## Finding the biaxial strain in its plane that gives SnO (single layer) a target band gap

The aim is to find the biaxial strain in its plane at which SnO (single layer) has a band gap of 2.198 eV to within 0.040 eV, using PBE in VASP 6.6.1. The settings open to us are limited to 0, +1.5, +3 and +6 %.

The first run, at 0 %, gives 3.002 eV. Starting from an extreme setting gave a value above the target. That leaves only the settings on one side, and +3 % comes next, at 2.567 eV. The last two points, joined by a straight line, meet the target at about +5.5 %. We used +6 %, the nearest setting, which gives 2.189 eV. Close enough to 2.198 eV, so the search is complete.